Runs with PBE in GPAW determine at which biaxial strain in the (0001) plane the minimum direct gap of Cd2GeSnO6 (R3) equals 0.944 eV, within 0.010 eV. The available runs cover 0, +0.8, +1.6 and +2.4 % and no other settings.

Starting at 0 %, the calculation gives 1.185 eV. An extreme setting gives the first value, and that value is too high. The search therefore continues on the one remaining side with +0.8 %, which returns 1.116 eV. The last two runs, joined by a straight line, point to roughly +2.79 %. At +2.4 %, the nearest available setting, the result is 0.946 eV. That is within the tolerance, which ends the search after three runs.